At which biaxial strain in the (11-20) plane does the density of GaAlN2 (P3m1) reach 4.94 g/cm³, within 0.01 g/cm³? We answer this with r2SCAN calculations in the unnamed code. Only the settings -3, -2, -1 and 0 % are available for runs.

We start at 0 % and obtain 4.75 g/cm³. Because stretching a crystal usually lowers its density, a result that is too low points to -1 % as the next setting. That run gives 4.82 g/cm³.

A straight line through the two latest results meets the target near -2.7 %, so the next run uses -3 % and returns 4.94 g/cm³. With the result inside the tolerance around the target of 4.94 g/cm³, the search finishes after three runs.